For LiNbO2 (P6_3/mmc) we ask which biaxial strain in the (0001) plane gives a volume per atom of 9.83 Å³ within 0.02 Å³. The answer comes from a series of r2SCAN calculations carried out in VASP. The available settings are 0, +1, +2 and +3 %, and no others can be used for a run.

We begin with +3 %, which gives 9.99 Å³.

The current value is too high, and since stretching a crystal usually gives it more volume, we choose +2 % for the next run. It yields 9.82 Å³. This is close enough to 9.83 Å³, so the search is complete after two runs.